The density of GaInTeSe (R3m) as a function of biaxial strain in the (0001) plane

We searched for the biaxial strain in the (0001) plane that brings the density of GaInTeSe (R3m) to 5.68 g/cm³ within 0.01 g/cm³, calculating each setting with SevenNet-0+D3(BJ) in SevenNet 0.13.0. Calculations are available only at -3, -2, -1 and 0 %, so the answer is limited to these settings.

The first run, at -1 %, gives 5.61 g/cm³. It is known that stretching a crystal usually lowers its density. As the value so far is too low, the search turned to -2 %, where the result was 5.68 g/cm³. The result falls within the tolerance, so no further runs are needed. In total the search took two runs.